Which of 14 crystals of three elements has a density of 2.891 g/cm³, within 0.200 g/cm³? The density is calculated for one candidate at a time with PBE+D3(BJ) in VASP.

The candidates and their known mean atomic masses are as follows.

```
candidate          mean atomic mass (u)
Ga5InTe6 (Cm)                       102
AlGaCl6 (C2)                         39
Al3Ga5S8 (P3m1)                      43
Cu2Sb2Se5 (P-3m1)                    85
NiRhCl6 (C2)                         47
CdPbO2 (P4mm)                        88
ScVTe4 (P-6m2)                      101
GaIn3Se4 (P1)                        91
Mo4Se7S (P3m1)                       81
ZnPtSb3 (I4mm)                      125
TiWSe4 (P-3m1)                       91
MgSnO2 (I4mm)                        44
WMoSe4 (Pmn2_1)                      99
Nb4Te7Se (Pm)                       112
```

Among crystals of three elements, a higher mean atomic mass has mostly gone with a higher density in earlier results, and the search uses this. For GaIn3Se4, calculated first, the result is 6.035 g/cm³. The result is above the target. We turn to MgSnO2, whose mean atomic mass is lower at 44 u, and obtain 4.266 g/cm³. Since the value exceeds the target, AlGaCl6 follows, with a lower mean atomic mass of 39 u. It yields 2.815 g/cm³. The search stops here, since this crystal meets the requirement. It took three runs.